## Matching a wanted density within a set of crystals of space group R3m that contain oxygen

Here we search 10 crystals of space group R3m that contain oxygen for a density of 7.913 g/cm³, allowing 0.200 g/cm³. The calculations use PBE in Quantum ESPRESSO and treat one candidate at a time.

The table below lists the mean atomic mass of each candidate, which is already known.

```
candidate,mean atomic mass (u)
LiMnO2,23.47
ZrHfGeSnO6,55.70
ZrSnPb2O6,72.03
Ga3PO7,32.01
CaPt3PbO8,73.89
HfSnPb2O6,80.76
CoPtSeO,87.25
Mg2Zn5CdO8,38.49
BiFeO3,62.56
TiSnPb2O6,67.70
```

In earlier results for crystals of space group R3m that contain oxygen, crystals whose mean atomic mass is higher mostly have a density that is higher. This gives us a reasonable order in which to try the candidates.

The first candidate is Mg2Zn5CdO8, and its density comes out as 4.990 g/cm³. This is too low, so we turn to a crystal with a higher mean atomic mass: ZrSnPb2O6, whose mean atomic mass is 72.03 u. It gives 8.166 g/cm³. From a linear estimate based on the last two runs, the target should lie at a mean atomic mass near 69.36 u. The closest candidate left is TiSnPb2O6, with 67.70 u. Its result is 8.325 g/cm³. The calculation for TiSnPb2O6 moved away from the target. This shows that the mean atomic mass is not the only thing that counts, and we continue. Since the value is too high, the next candidate should have a lower mean atomic mass. We take BiFeO3, with 62.56 u, which gives 7.805 g/cm³. That matches the target of 7.913 g/cm³, so this is the crystal we wanted, and the search is complete after four runs.